One at a time, 14 crystals that contain indium are calculated with HSE06 in VASP 6.6.1 until one has a minimum direct gap of 1.1 eV, within 0.1 eV. The structures were relaxed beforehand with LDA.

The mean atomic mass of each candidate is already known:

| candidate | mean atomic mass (u) |
|---|---|
| Sc2InN3 (I4/mmm) | 41 |
| GaIn3N4 (Cm) | 59 |
| Sc5InN6 (P-3m1) | 35 |
| YScInN3 (P3m1) | 48 |
| In3As2P (I-4m2) | 88 |
| GaIn3As4 (P-43m) | 89 |
| ScIn3N4 (Cm) | 56 |
| La2GaInO6 (R-3) | 56 |
| ScGaIn2O6 (R3) | 44 |
| InCuTe2 (I-42d) | 108 |
| InTlSe2 (I4/mcm) | 119 |
| GaInN2 (P-4m2) | 53 |
| AlGaIn4As6 (P3m1) | 84 |
| In2CS (R3m) | 68 |

In earlier results for crystals that contain indium, mean atomic mass and minimum direct gap mostly move in opposite directions, a higher mean atomic mass coming with lower values of minimum direct gap. The next candidate is chosen accordingly.

The first result, for GaIn3As4, is 0.8 eV. Too low. Moving to a lower mean atomic mass, the next candidate is AlGaIn4As6 (84 u), which yields 0.8 eV. That is too low, so a crystal with a lower mean atomic mass comes next: In2CS, with 68 u. It gives 0.5 eV. The step to In2CS went away from the target despite the rule of thumb. Since the mean atomic mass is not all that counts, the search goes on. Since we're below the target, we try GaIn3N4, with its lower mean atomic mass of 59 u. It gives 1.2 eV. GaIn3N4 gives 1.2 eV, which meets the target.